Find one of 10 films that contain caesium whose ionisation energy is 7.4 eV, within 0.2 eV. You compute the candidates one after another using PBEsol in Quantum ESPRESSO 7.5.

The table below lists the band gap of each candidate, taken from earlier calculations.

```
candidate,crystal structure,film,band gap (eV)
Cs2Te(001),Pnma,17.1 Å,1.759
CsBrF(110),I4/mmm,6.1 Å,2.685
CsKSiF6(110),F-43m,12.1 Å,6.684
CsRbSnF6(11-20),P3m1,6.2 Å,5.410
CsKS(110),half-Heusler,8.2 Å,1.672
Cs2IF(100),P4/mbm,8.7 Å,2.655
Cs2S3(100),Cmc2_1,7.6 Å,1.719
CsBaI3(100),Pnma,9.1 Å,3.719
CsO(010),Immm,9.5 Å,1.207
Cs2HfS3(010),P2_1/m,3.9 Å,2.480
```

Past results for films that contain caesium guide the search. In these crystals a larger band gap mostly means a higher ionisation energy.

For Cs2Te(001), the first candidate, you obtain 3.1 eV.

The value is too low. Next is CsRbSnF6(11-20), whose band gap of 5.410 eV is larger, and the result is 7.8 eV.

To bring the value down, you take CsBaI3(100), with a smaller band gap (3.719 eV), and obtain 6.0 eV.

None of the untried candidates has a band gap between 3.719 eV and 5.410 eV, the range that the results and the search rule point to. The search therefore ends without a match after three runs. The closest value comes from CsRbSnF6(11-20): 7.8 eV.